## InNiAu2Sn (P3m1): finding the pressure that gives the wanted lattice parameter a

At what pressure does the lattice parameter a of InNiAu2Sn (P3m1) reach 4.392 Å, within 0.003 Å? We answer this with PET-MAD-S 1.6 calculations in UPET. Keep the available settings in mind. They are 0, 1.5, 3 and 4.5 GPa, and nothing in between.

The first run, at 0 GPa, gives 4.437 Å.

With the value too high, we look to what we know: pressure usually shortens the lattice parameters. This points to 1.5 GPa, which gives 4.413 Å.

A straight line through the last two points meets the target at roughly 2.8 GPa. So we try 3 GPa next. The result is 4.392 Å.

That is within the tolerance, so the search stops here.